We seek the pressure at which Ni3Ge (Cu3Au type) has a volume per atom of 10.769 Å³, to within 0.020 Å³. The answer comes from SCAN calculations run in VASP 6.6.1. The accessible settings are limited to 0, 2, 4, 6 and 8 GPa.

At 8 GPa, the first calculation gives 10.540 Å³. Because pressure lowers the volume per atom, the search can respond to a value that is too low in a definite way. It continues with 4 GPa. That run gives 10.698 Å³. A straight line through the last two runs reaches the target at about 2.2 GPa. The nearest available setting is 2 GPa, which gives 10.778 Å³. This meets the target of 10.769 Å³ within the tolerance. Three runs were needed in total.